Locating the strain along [0001] under uniaxial stress at which AlGa4InN6 (P3m1) reaches a target effective hole mass

At which strain along [0001] under uniaxial stress does the effective hole mass of AlGa4InN6 (P3m1) reach 0.62 mₑ, within 0.01 mₑ? This is answered with PBEsol calculations in Quantum ESPRESSO. The available settings are limited to -3, -2, -1 and 0 %.

First run, at 0 %: 0.60 mₑ. The first run used the setting at one end of the range, and its value came out too low. That leaves only the settings on one side, so −1 % is tried next. It gives 0.62 mₑ. This meets the target of 0.62 mₑ within tolerance, so no further runs are needed.